## Picking a crystal from crystals of space group Pmc2_1 by its mean nearest-neighbour distance

Using r2SCAN+rVV10 in the unnamed plane-wave code, we calculate the mean nearest-neighbour distance of 12 crystals of space group Pmc2_1 one by one until a value of 2.4017 Å, within 0.0070 Å, turns up. Below, each candidate appears with its mean atomic mass, which is already known.

```
candidate  mean atomic mass (u)
NiPtGe2                    99.8
Ni2SiGe                    54.5
Ge2SeS                     64.1
PtIrSi2                   110.9
NiPdGe2                    77.6
CoPtSi2                    77.5
ZnSnSeS                    73.8
GeSnSe2                    87.3
In2PN                      68.7
CoNiGe2                    65.7
NiIrGe2                    99.0
SrPbO2                     81.7
```

Among crystals of space group Pmc2_1, a higher mean atomic mass has mostly gone with a larger mean nearest-neighbour distance in earlier results, and this guides which candidate we try.

For Ni2SiGe, the first crystal calculated, the mean nearest-neighbour distance is 2.2862 Å. That's too low, so next is a crystal with a higher mean atomic mass: CoPtSi2, at 77.5 u. It gives 2.2832 Å. CoPtSi2 does not follow the rule of thumb: its result lies further from the target. Other things besides the mean atomic mass matter, and the search continues. Because the result is too low, NiIrGe2 is calculated next. Its mean atomic mass of 99.0 u is higher, and it yields 2.3834 Å. Drawing a straight line through the two latest results gives a mean atomic mass of about 102.9 u. We take NiPtGe2, at 99.8 u the closest of those left, and get 2.3913 Å. Because the result is too low, PtIrSi2 is calculated next. Its mean atomic mass of 110.9 u is higher, and it yields 2.3995 Å. With 2.3995 Å, PtIrSi2 is close enough to 2.4017 Å, and the search ends after five runs.